Which pressure gives VSi2B (R3m) a volume per atom of 12.0 Å³, to a tolerance of 0.1 Å³? Runs with PBE in GPAW settle the question. Runs can be performed only at 0, 2, 4 and 8 GPa.

A first run at 2 GPa gives 12.4 Å³. The search has so far produced a value that is too high. Because pressure lowers the volume per atom, it proceeds to 4 GPa, where the result is 12.2 Å³.

Further along in the same direction, at 8 GPa, the result is 11.9 Å³. This falls within the tolerance of the target, so the search ends.